To find a density of 5.329 g/cm³ within 0.200 g/cm³ among 9 crystals of space group P3m1 that contain oxygen, the candidates are calculated one by one with MACE-MPA-0 in MACE.

Each candidate's mean atomic mass is known in advance and appears in the following table.

```
candidate	mean atomic mass (u)
Si2GePbO8	38.7
Zn4S3O	46.7
Mg3Zn2GeO6	31.0
BaLiLaHf3O9	64.2
BaSr2Ti3O9	40.0
SrLiLaHf3O9	60.9
CaLiLaHf3O9	57.7
ZrNbSnO6	44.3
Mg7CdO8	25.7
```

For crystals of space group P3m1 that contain oxygen, earlier results indicate that the mean atomic mass and the density mostly rise together: a higher mean atomic mass tends to accompany a higher density. The choice of candidates follows this.

Starting with Mg7CdO8, the density is found to be 3.365 g/cm³. The result lies below the target. The search therefore moves to BaSr2Ti3O9, whose mean atomic mass is higher at 40.0 u, and obtains 5.221 g/cm³. This crystal fulfils the condition, which concludes the search.